The volume per atom of Nb (bcc) is to be brought to 16.7 Å³, within 0.1 Å³, by adjusting the pressure. Each run is a PBEsol calculation in the unnamed plane-wave code. Only the settings -2, -1, 0, 4.5, 9, 22.5 and 30 GPa may be used for the runs.

Starting at 0 GPa, one obtains 17.5 Å³. The search has so far produced a value that is too high. Because pressure lowers the volume per atom, it proceeds to 9 GPa, where the result is 16.7 Å³. This falls within the tolerance of the target, so the search ends.